Screening crystals of space group R-3m for a specified effective electron mass

The question is which of 10 crystals of space group R-3m reaches an effective electron mass of 0.201 mₑ to within 0.020 mₑ. Candidates are calculated one after another with r2SCAN in the unnamed plane-wave code.

Values of band gap from earlier calculations are given for all candidates in the table below.

| candidate | band gap (eV) |
|---|---|
| Mg3ZnC4N8 | 3.0 |
| La4ZrHf3O14 | 4.7 |
| KBiO2 | 1.2 |
| LaCuO2 | 2.7 |
| NaBiO2 | 1.3 |
| Y2ScInN4 | 1.2 |
| LiAsSe2 | 1.1 |
| LiBiO2 | 1.5 |
| RbBiO2 | 1.1 |
| Na4HgAs2 | 1.0 |

Earlier results for crystals of space group R-3m show that those with a larger band gap mostly have a larger effective electron mass. This guides the choice of candidates. The calculation of NaBiO2, as first candidate, yields 0.364 mₑ. Too high. Moving to a smaller band gap, the search takes Na4HgAs2, whose band gap is 1.0 eV, and obtains 0.199 mₑ. The result matches the target of 0.201 mₑ, so this crystal is the one looked for, found after two runs.